A density of 5.912 g/cm³, within 0.100 g/cm³, is sought among 10 crystals of two elements. Candidates are calculated one after another with MACE-MPA-0+D3(BJ) in MACE. The mean atomic mass is already available for each candidate. It is shown in the table.

| candidate | mean atomic mass (u) |
|---|---|
| SiO2 (R32) | 20.0 |
| Ta2O5 (Cm) | 63.1 |
| CdSb (Pbca) | 117.1 |
| GaSb (wurtzite) | 95.7 |
| YN (rock salt) | 51.5 |
| BeTe (wurtzite) | 68.3 |
| GeO2 (I-42d) | 34.9 |
| ZnO (Pm-3n) | 40.7 |
| BeSe (zinc blende) | 44.0 |
| ZnS (R3m) | 48.7 |

Earlier results for crystals of two elements suggest a rule. A higher mean atomic mass mostly comes with a higher density. Candidates were chosen with this in mind. Ta2O5 is calculated first. Its density comes out as 8.072 g/cm³. The result is above the target. So the next candidate has a lower mean atomic mass: SiO2, at 20.0 u. It gives 2.066 g/cm³. A straight line through the two latest results points to a mean atomic mass near 47.6 u. ZnS has a mean atomic mass of 48.7 u, the closest among those left. The result is 4.149 g/cm³. The result is too low. The next crystal, YN, has a higher mean atomic mass of 51.5 u. It yields 5.888 g/cm³. This is the crystal that was looked for. No further crystals were checked.